WMoSe4 (single layer): mean nearest-neighbour distance against share of Se replaced by S

Runs with GFN1-xTB in tblite 0.8.0 are used to find the share of Se replaced by S at which WMoSe4 (single layer) reaches a mean nearest-neighbour distance of 2.4678 Å. A deviation of up to 0.0050 Å is accepted. We can run at 0, 37.5, 62.5, 75 and 100 %. No other settings are possible.

The search begins with a run at 100 %, which gives 2.4237 Å. The first run sat at the edge of the available settings. Its value came out too low. All remaining candidates lie on one side, and 62.5 % is next. It yields 2.4473 Å. A straight line through the last two runs reaches the target at about 30 %. The nearest available setting is 37.5 %. It gives 2.4656 Å. This is close enough to the target of 2.4678 Å. The search is complete.

The runs appear below in the order in which they were carried out.

| share replaced (%) | mean nearest-neighbour distance (Å) |
|---|---|
| 100 | 2.4237 |
| 62.5 | 2.4473 |
| 37.5 | 2.4656 |